### Adjustment of the volume per atom of AlBN2 (Pmm2) by variation of pressure

Calculations with r2SCAN+rVV10 in VASP were used to establish at which pressure the volume per atom of AlBN2 (Pmm2) comes to 10.756 Å³, with a tolerance of 0.060 Å³. Calculations are available only at 0, 1.5, 3, 4.5 and 6 GPa.

The search was started at 6 GPa, where a value of 9.621 Å³ was obtained.

Because pressure lowers the volume per atom, a result that is too low indicates on which side the next setting lies. 3 GPa was therefore run, giving 10.061 Å³.

A linear estimate from the last two results places the target near -1.7 GPa. The closest available setting is 0 GPa, which gave 10.740 Å³.

With this result inside the tolerance, the search was concluded after three runs.